Using optB88-vdW in VASP 6.6.1, I calculate the band gap of 13 crystals of space group C2/m one by one until one comes to 4.711 eV, within 0.100 eV. I took crystal structures that had already been relaxed with PBEsol.

For each candidate I already have the mean atomic mass, shown in the table below.

| candidate | mean atomic mass (u) |
|---|---|
| Hf3SiO8 | 57.6 |
| Ge3Sb2Te3Se3 | 98.3 |
| Ta6Mo | 168.8 |
| SiSn3O8 | 42.7 |
| Al2O3 | 20.4 |
| GaInO3 | 46.5 |
| Li2AlNiO4 | 20.4 |
| Ge7C | 65.1 |
| Ge3Bi2Te3Se3 | 114.1 |
| Ti4Pb2O9F2 | 46.3 |
| Ta2NbC3 | 81.8 |
| TaNbO5 | 50.6 |
| Sc3Al2N5 | 25.9 |

For crystals of space group C2/m, a higher mean atomic mass has mostly gone with a smaller band gap in earlier results, and this guides my choice.

The first candidate is Ta6Mo, and its band gap comes out as 0.000 eV.

The result is below the target. I therefore choose Sc3Al2N5, with a lower mean atomic mass of 25.9 u, and get 0.536 eV.

I need a higher value, so I go to a crystal with a lower mean atomic mass. For Al2O3, with 20.4 u, I get 4.696 eV.

It matches the target of 4.711 eV within the tolerance, so this is the crystal I was looking for.